Among 14 crystals of space group Pa-3, which has a transverse speed of sound of 2.838 km/s, within 0.090 km/s? We calculate the transverse speed of sound for one candidate after another with PBE in VASP 6.6.1.

For all candidates, the mean atomic mass is available beforehand:

| candidate | mean atomic mass (u) |
|---|---|
| AlAs | 51.0 |
| SrTe2 | 114.3 |
| PdSe2 | 88.1 |
| RuTe2 | 118.8 |
| SnO2 | 50.2 |
| CaTe2 | 98.4 |
| FeS2 | 40.0 |
| ZnS2 | 43.2 |
| RuSe2 | 86.3 |
| PtP2 | 85.7 |
| MgTe2 | 93.2 |
| GaAs | 72.3 |
| OsS2 | 84.8 |
| NiAs2 | 69.5 |

Among crystals of space group Pa-3, a higher mean atomic mass mostly goes with a lower transverse speed of sound, according to earlier results. The search uses this rule.

Start with SnO2. The result is 3.693 km/s.

The result exceeds the target. We therefore choose NiAs2, whose mean atomic mass is higher (69.5 u), and obtain 2.808 km/s.

This crystal is the one sought, and the search ends.